Our task is to find the biaxial strain in the (110) plane at which GaSb (zinc blende) has a Poisson's ratio of 0.243, within 0.002. Calculations with PBEsol, run in Quantum ESPRESSO, will answer it. We can carry out runs at -1, 0, +1 and +2 % and at no other settings.

At 0 %, the starting point, the result is 0.252. The value is too high, but from one run we cannot tell the direction. So we try +1 %, which gives 0.242. The search is finished, since this value is close enough to 0.243. It took two runs. Between the runs, interpolation gives about +0.90 % as the setting for exactly 0.243.